### The strain along [110] under uniaxial stress that gives ZrCoBi (half-Heusler) a chosen transverse strain

This search looks for the strain along [110] under uniaxial stress that brings the transverse strain of ZrCoBi (half-Heusler) to -0.415 %. A deviation of up to 0.040 % is accepted. All runs use PBEsol in VASP. The set of possible settings was limited to -1.5, -0.75, +0.75 and +1.5 %.

At +0.75 %, the calculation yields -0.220 %. The result so far is too high. It is known that a crystal that is stretched in one direction usually shrinks across it. The next run therefore uses +1.5 %. It gives -0.431 %. The result falls within the tolerance. In total, the search took two runs.